## Matching a wanted effective hole mass among crystals that contain lead

Among 8 crystals that contain lead, one is sought whose effective hole mass is 1.770 mₑ, within 0.050 mₑ. Each candidate is calculated in turn, using rev-vdW-DF2 in Quantum ESPRESSO.

The following table collects known values. It lists the band gap of each candidate, as found in earlier calculations.

\begin{tabular}{lrr}
\hline
candidate & structure & band gap (eV) \\
\hline
SnPbO2 & Pma2 & 1.5 \\
TaPb2SbO6 & Pmm2 & 0.6 \\
Sn5PbO8 & P-1 & 1.2 \\
VInPb2O6 & Pmm2 & 1.3 \\
TiZnPbO4 & I4mm & 0.3 \\
Zn3PbO4 & R3m & 0.9 \\
PbSeO3 & P2\_1/m & 2.8 \\
GePbO2 & Pc & 1.6 \\
\hline
\end{tabular}

Earlier work on crystals that contain lead gives a rule. A larger band gap mostly means a larger effective hole mass. The search follows this rule.

TiZnPbO4 is the first candidate. Its effective hole mass is 1.016 mₑ.

The result is too low. The next candidate is GePbO2, with a larger band gap of 1.6 eV. It gives 1.547 mₑ.

This lies below the target. A crystal with a larger band gap is tried next: PbSeO3, at 2.8 eV. The result is 2.013 mₑ.

No crystal met the target. The search rule and the computed values together suggest a band gap of 1.6 eV to 2.8 eV. Every untried candidate lies outside this range. In total, three runs were made. The closest result was 1.547 mₑ, obtained for GePbO2.